Looking through films that contain indium for the right surface energy

I went looking among 12 films that contain indium for one with a surface energy of 0.53 J/m² (tolerance 0.04 J/m²), running the unnamed code with PBE on one candidate after another. For each candidate, the mean nearest-neighbour distance is known from calculations done before:

| candidate | crystal structure | film | mean nearest-neighbour distance (Å) |
|---|---|---|---|
| GaIn3N4(010) | Cm | 5.2 Å | 2.022 |
| Sr4In2PN(010) | Amm2 | 3.9 Å | 2.678 |
| Al2GaIn2P5(11-20) | R3m | 8.0 Å | 2.395 |
| ScInN2(11-20) | P3m1 | 7.1 Å | 2.069 |
| Al2InAs3(010) | Imm2 | 12.4 Å | 2.495 |
| AlGa4InN6(010) | Cm | 14.7 Å | 1.932 |
| Ga2InAs3(010) | Imm2 | 12.5 Å | 2.504 |
| ScAl2InO6(001) | P2_1/c | 10.3 Å | 1.859 |
| In5AsN4(100) | Imm2 | 7.3 Å | 2.186 |
| AlGaIn3Sb3N2(010) | Cm | 6.0 Å | 2.235 |
| In4As2PN(010) | Cm | 10.3 Å | 2.385 |
| ScNbInC(10-10) | P6_3mc | 8.4 Å | 2.389 |

Among films that contain indium, a larger mean nearest-neighbour distance has mostly gone with a lower surface energy in earlier results. I let that steer which candidate to try. The first candidate was Al2InAs3(010). Its surface energy is 0.69 J/m². The result exceeded the target, and a candidate with a larger mean nearest-neighbour distance was chosen, Ga2InAs3(010) at 2.504 Å. This gave 0.53 J/m². So this one fits, and I did not need to look further.